### BeO (P4_2/mnm): adjusting the biaxial strain in the (110) plane to obtain a set static permittivity

I wanted to know at which biaxial strain in the (110) plane the static permittivity of BeO (P4_2/mnm) would come to 7.55, within 0.04. This was worked out with r2SCAN+D3(BJ) calculations in the unnamed plane-wave code. Runs were possible only at the settings 0, +1.5, +3 and +4.5 %, so the calculations were limited to these values.

The first setting tried was 0 %, and the result was 6.67. With the first result too low at the outermost setting, only one direction was left to search. I then ran +1.5 %, and it gave 6.92. From a straight line through the two most recent runs, the target lay at about +5.3 %. The next run was made at +4.5 %, the nearest available setting, and gave 7.55. As this was close enough to 7.55, the search was finished.